This search varies the biaxial strain in its plane for WMoO6 (single layer). The target is a minimum direct gap of 2.231 eV, give or take 0.020 eV. The calculations use PBEsol in VASP. Runs are possible only at -0.8, 0, +0.8 and +1.6 %.

The first run, at 0 %, gives 2.119 eV.
Too low so far. To find the direction, we try -0.8 %. The result is 1.995 eV.
The last two runs, joined by a straight line, hit the target near +0.72 %. The closest available setting is +0.8 %, which gives 2.242 eV.
This is close enough to the target of 2.231 eV. The search is complete.